**Finding the thickness of a film with (10-10) faces that gives MnSb (NiAs type) a chosen net spin moment per atom**

In this search, the setting that changes is the thickness of a film with (10-10) faces, and the goal is a net spin moment per atom of 1.643 μB for MnSb (NiAs type), within 0.008 μB. All runs use vdW-DF2 in SIESTA 5.4.2. Before these calculations, each structure was relaxed with another method, PBEsol. It helps to keep in mind that the calculations cover just 3.4, 6.9, 10.3 and 13.8 Å, and nothing beyond these settings.

We begin at 13.8 Å, which gives 1.561 μB. The first run already used a setting at one end of the available range, and its result came out too low. That leaves only settings on one side to try, so the next run uses 6.9 Å. It gives 1.643 μB. The value now falls within the accepted range around the target, so the search is complete after two runs.